To find which of 14 crystals that contain silicon has an estimated Vickers hardness of 6.7 GPa within 0.8 GPa, I calculated the candidates one by one using UPET at the PET-MAD-S 1.6 level. The table below lists the volume per atom of each candidate, taken from earlier calculations.

| candidate | structure | volume per atom (Å³) |
|---|---|---|
| Si4GeC5 | I-4m2 | 10.66 |
| Si6Ge7Sn | R3m | 22.37 |
| Si5C | P3m1 | 16.66 |
| SiGeSnN4 | P2_1/m | 13.00 |
| Si9C | R3m | 18.13 |
| InSiP | R3m | 23.73 |
| SiSn | wurtzite | 27.39 |
| Si2Ge2SnC | Cm | 18.73 |
| Si2Ge3C | Imm2 | 17.60 |
| SiSn7 | P-43m | 33.33 |
| Si5Ge8Sn3 | Pmm2 | 23.98 |
| Si5GeSnC5 | Pm | 12.66 |
| Si7SnC8 | Pm | 11.04 |
| Si5Ge5Sn2C2 | R3m | 19.82 |

Among crystals that contain silicon, a larger volume per atom has mostly gone with a lower estimated Vickers hardness in earlier results. This guided the choice of candidates.

1. I began with Si2Ge2SnC, which gave 7.9 GPa.
2. With the result too high, a larger volume per atom was called for, and Si5Ge5Sn2C2 (19.82 Å³) came next, giving 7.2 GPa.

With this result inside the tolerance, this crystal is the one sought, found after two runs.